I wanted the pressure at which Zr3MoN4 (Cmmm) has a volume per atom of 10.845 Å³, to within 0.020 Å³. To find it, I ran PBEsol in the unnamed code. I have 0, 3, 6 and 12 GPa to choose from when setting up runs, and nothing in between.

At 6 GPa the result is 11.049 Å³.
The result so far is too high. Since pressure lowers the volume per atom, I moved to 12 GPa, which gives 10.846 Å³.
With 10.846 Å³ at 12 GPa, the target of 10.845 Å³ is met. I needed two runs.